### Finding the share of Se replaced by Te that gives Cd4SeS3 (P3m1) the wanted lattice parameter c

Goal: find the share of Se replaced by Te that brings the lattice parameter c of Cd4SeS3 (P3m1) to 13.846 Å, give or take 0.020 Å. Method: PET-OMat-S, code: UPET 0.3.1. Calculations can be done at 0, 33.3, 66.7 and 100 %, and at no other setting.

A first calculation at 100 % yields 14.155 Å. The first run sat at one end of the available range and came out too high, so only settings on one side remain. The next run uses 33.3 % and gives 13.943 Å. A linear estimate from the last two runs points to about 3 %. We run at the closest available setting, 0 %, and get 13.851 Å. The run at 0 % gives 13.851 Å, within tolerance. We needed three runs to get there.

For reference, here are all the runs from this entry, in the order they were done.

| share replaced (%) | c (Å) |
|---|---|
| 100 | 14.155 |
| 33.3 | 13.943 |
| 0 | 13.851 |